We have 11 crystals of space group Fmm2 and want one with a refractive index of 2.7, give or take 0.1. The refractive index is obtained from PBEsol calculations in VASP, for one candidate after another. The band gap of each candidate is known from earlier calculations and is listed below.

| candidate | band gap (eV) |
|---|---|
| ZrSi3O8 | 4.9 |
| Cs2PtCl3F3 | 2.0 |
| Cs2TeBr3Cl3 | 2.1 |
| Si3SnO8 | 3.5 |
| Zn2AlAgSe2S2 | 1.4 |
| Al2In2AsP3 | 1.3 |
| Mg2Cd2Te3Se | 1.3 |
| Na4Mg2SeS3 | 2.6 |
| Cs2TeI3Cl3 | 1.6 |
| Na4Mg2Se3S | 2.3 |
| HfSi3O8 | 4.9 |

Among crystals of space group Fmm2, a larger band gap has mostly gone together with a lower refractive index in earlier results, and we use this to choose.

Our first choice is Al2In2AsP3. Its refractive index is 3.2.

The value exceeds the target, so we turn to a crystal with a larger band gap. For Na4Mg2SeS3, at 2.6 eV, the result is 1.9.

The result lies below the target. We therefore move to Zn2AlAgSe2S2, with a smaller band gap of 1.4 eV, and obtain 2.6.

The search is therefore over: this crystal meets the requirement.